Which biaxial strain in the (100) plane brings Al2Ni (C2/m) to the wanted volume per atom?

We look for the biaxial strain in the (100) plane at which the volume per atom of Al2Ni (C2/m) reaches 13.480 Å³, within 0.030 Å³, and answer this with r2SCAN calculations in VASP. At present the workflow accepts just the settings -1.5, -0.75, 0, +0.75 and +1.5 %.

At 0 %, the first calculation yields 13.249 Å³. The result so far is too low. Since stretching a crystal usually gives it more volume, the search moves to +0.75 %, which gives 13.393 Å³. Drawing a straight line through the last two results, we expect the target at about +1.20 %. The closest setting we can use is +1.5 %, which gives 13.539 Å³. Between +0.75 % and +1.5 %, which sit next to each other among the available settings, the result crosses 13.480 Å³ without either run landing within the tolerance. The search reports +1.5 % as the closest, at 13.539 Å³. Linear interpolation gives about +1.20 %.